# Search over biaxial strain in the (100) plane for a chosen volume per atom of SiO2 (C222_1)

I want the biaxial strain in the (100) plane at which SiO2 (C222_1) has a volume per atom of 13.62 Å³, to within 0.05 Å³. The runs are Vashishta calculations in LAMMPS. Runs are possible at -4.5, -3, -1.5 and 0 % only, so I have to work with those points.

Starting point: 0 %, giving 14.37 Å³. The last result is too high, and stretching a crystal usually gives it more volume. I therefore chose -1.5 % as the next setting. Result: 13.99 Å³.

From a straight line through the last two runs the target should lie at about -3.0 %. At -3 %, the closest I can use, I get 13.63 Å³. That is within the tolerance, so I stop here after three runs.